### The ionisation energy of films that contain tellurium compared with a target value

The task is to find, among 10 films that contain tellurium, one with an ionisation energy of 5.930 eV, to within 0.060 eV. Each candidate is calculated separately with PBE in the unnamed plane-wave code.

Earlier calculations give the band gap for every candidate, as listed below.

| candidate | crystal structure | film | band gap (eV) |
|---|---|---|---|
| Be3CdTe2S2(11-20) | R3m | 3.9 Å | 2.645 |
| Ga2TeS2(100) | I4_1md | 7.2 Å | 1.998 |
| Sn4PbTe2S3(11-20) | R3m | 8.6 Å | 0.964 |
| Mg4TeSe3(11-20) | R3m | 4.3 Å | 2.898 |
| MgHgTeSe(11-20) | R3m | 6.7 Å | 1.381 |
| SnPbTeS(11-20) | R3m | 6.6 Å | 0.466 |
| SnPb2Te2Se(10-10) | P-3m1 | 7.8 Å | 0.693 |
| Cd6TeSe2S3(10-10) | P31m | 6.5 Å | 1.771 |
| BeCdTeSe(11-20) | P3m1 | 6.2 Å | 1.951 |
| Cd2Hg2Te3Se(11-20) | R3m | 4.6 Å | 1.482 |

To choose among the candidates, we use what earlier results for films that contain tellurium show: a larger band gap mostly comes with a higher ionisation energy.

We begin with BeCdTeSe(11-20). Its ionisation energy comes out as 5.689 eV. The value is too low. A larger band gap should help, so Ga2TeS2(100) (1.998 eV) is next. Its result is 5.283 eV. The rule of thumb fails for Ga2TeS2(100), whose result lies further from the target. Something besides the band gap plays a part, and the search continues. Since the result lies below the target, we turn to a crystal with a larger band gap. This is Mg4TeSe3(11-20), at 2.898 eV, and it gives 6.138 eV. The last two points, on a straight line, reach the target at a band gap near 2.679 eV. The nearest candidate still untried is Be3CdTe2S2(11-20) (2.645 eV), which gives 5.939 eV. This crystal meets the target of 5.930 eV, and the search stops after four runs.